## Finding the biaxial strain in its plane that gives Sn4TeSe3 (single layer) a chosen minimum direct gap

We want the minimum direct gap of Sn4TeSe3 (single layer) at 0.706 eV, within 0.010 eV. Calculations with PBEsol in VASP tell us which biaxial strain in its plane achieves this. We treat the settings as a discrete list: 0, +0.75, +1.5 and +2.25 %. A run at any value outside this list is not possible.

We begin at 0 %, which gives 0.546 eV. Our first choice is the setting at one end of the range, and the result is too low. Only one side is left to search. We continue with +1.5 %, which gives 0.700 eV. That value lies close enough to the target, 0.706 eV, and we stop after two runs.